We search 8 crystals that contain germanium for a minimum direct gap of 1.1 eV, with a tolerance of 0.1 eV. Candidates are calculated one by one using HSE06 in VASP. Before the calculations, each structure was relaxed using PBEsol. Below, the candidates are listed with their known mean atomic mass.

```
candidate,mean atomic mass (u)
Ge2PbSe3 (Immm),98.2
Sc2Ge2Te3Se2 (Cm),86.2
Si2GeSn (P-4m2),61.9
HfSi2GeO8 (I-4m2),36.3
Si5Ge6Sn (C2),57.9
Si3Ge2 (C2/m),45.9
Y2Ge2Te5 (P-3m1),106.8
CaSc2Ge2 (P4mm),55.0
```

Within crystals that contain germanium, earlier results show that the minimum direct gap is mostly smaller when the mean atomic mass is higher. Candidates are chosen with this in mind. The search begins with Ge2PbSe3, which gives 0.2 eV. This is too low, so the next candidate has a lower mean atomic mass: Si2GeSn, with 61.9 u. It gives 0.9 eV. A straight line through the last two results puts the target at a mean atomic mass of about 51.5 u. Of those left, CaSc2Ge2 comes nearest (55.0 u), and it gives 1.1 eV. The search ends with this crystal, which meets the target after three runs.